Out of 11 crystals of space group P2_1/c, the aim was to find one with a shear modulus of 99 GPa, allowing 3 GPa. Candidates were calculated one after another with PBEsol in the unnamed plane-wave code.

Earlier calculations had given the formation energy for every candidate. These values are collected in the following table.

| candidate | formation energy (eV/atom) |
|---|---|
| Al4RuOs | −0.507 |
| CaBeO4 | −1.604 |
| BeInN | −0.408 |
| Ca2SiO4 | −3.139 |
| CdP4 | −0.082 |
| NiPtAs4 | −0.405 |
| HfO2 | −3.566 |
| SrSnS2 | −1.361 |
| AgSb2 | 0.111 |
| GeSnO4 | −1.603 |
| ZrHfO4 | −3.478 |

Earlier data on crystals of space group P2_1/c showed a higher formation energy mostly paired with a lower shear modulus. The next candidate was chosen with this in mind.

1. For the first candidate, CaBeO4, the calculation gave 58 GPa.
2. The value lay below the target, so the search moved to a lower formation energy. For ZrHfO4, with −3.478 eV/atom, the calculation gave 99 GPa.

With the value inside the tolerance around the target of 99 GPa, this crystal was the answer, found after two runs.